For Si3Ge3Sn2 (Cm), we searched for the strain along [100] under uniaxial stress that brings the mean nearest-neighbour distance to 2.465 Å, allowing a deviation of 0.001 Å, using MACE-MPA-0 as implemented in MACE. Runs are available at -2, -1, 0, +1 and +2 % and at no other settings.

At -2 %, the starting point, the result is 2.445 Å. The value so far is too low. Since stretching a crystal usually moves its atoms apart, the next run moved to 0 %, which gave 2.454 Å.

The linear estimate based on the last two runs is about +2.4 %. Running at +2 %, the nearest setting on offer, gives 2.465 Å. This is within the tolerance of the target value, so the search ends here after three runs.